Calculations with LDA in SIESTA 5.4.2 were used to find the biaxial strain in the (001) plane that brings the mean nearest-neighbour distance of Hf6C5 (C2/m) to 2.2296 Å within 0.0007 Å. Within this data set, the setting takes the values 0, +0.8, +1.6 and +2.4 % only.

Starting at 0 %, the calculation gives 2.2158 Å. The value obtained so far is too low, and stretching a crystal usually moves its atoms apart. The search therefore moved to +0.8 %, where the result is 2.2205 Å. A straight line through the last two runs reaches the target at about +2.35 %. The nearest available setting is +2.4 %, which gives 2.2293 Å. This meets the target within the tolerance, so the search terminates.